Finding a target density of states near the Fermi level among crystals of space group R3m

Which of 9 crystals of space group R3m has a density of states near the Fermi level of 0.47 states/eV per atom, within 0.01 states/eV per atom? The density of states near the Fermi level is calculated with r2SCAN in the unnamed plane-wave code, one candidate at a time. The geometries come from an earlier relaxation with PBE+D3(BJ).

We already know the mean atomic mass of every candidate. The values are listed here.

| candidate | mean atomic mass (u) |
|---|---|
| TaSe2 | 112.96 |
| Mg2HgSnO4 | 53.99 |
| Mg2HgGeO4 | 48.23 |
| ZnCuAsBr | 70.94 |
| TaS2 | 81.69 |
| ScCuAsCl | 54.72 |
| ZrTiTe2N | 81.66 |
| TaAsBr | 111.93 |
| TaAsCl | 97.11 |

Among crystals of space group R3m, earlier results link a higher mean atomic mass to a higher density of states near the Fermi level in most cases. This guides the search. The search begins with Mg2HgSnO4, which gives a density of states near the Fermi level of 0.03 states/eV per atom. Since the result is too low, TaAsCl comes next. Its mean atomic mass of 97.11 u is higher. The calculation gives 0.47 states/eV per atom. This is the crystal that was looked for. The search took two runs.